We want the band gap of ZnO2 (Pa-3) to come to 4.32 eV, give or take 0.01 eV, by changing the biaxial strain in the (001) plane. Each run is a calculation with HSE06 in VASP 6.6.1. The crystal structures used here had been relaxed beforehand with r2SCAN. Only the following settings are available for runs: -4.5, -3, -1.5 and 0 %.

The first run, at 0 %, gives 4.45 eV. The result at the extreme setting exceeds the target, which leaves settings on a single side. Of these, -3 % is the next to run, and it returns 4.37 eV. A straight line through the last two runs reaches the target at about -4.9 %. The nearest available setting is -4.5 %, which gives 4.32 eV. This result is close enough to the target of 4.32 eV, and we stop here after three runs.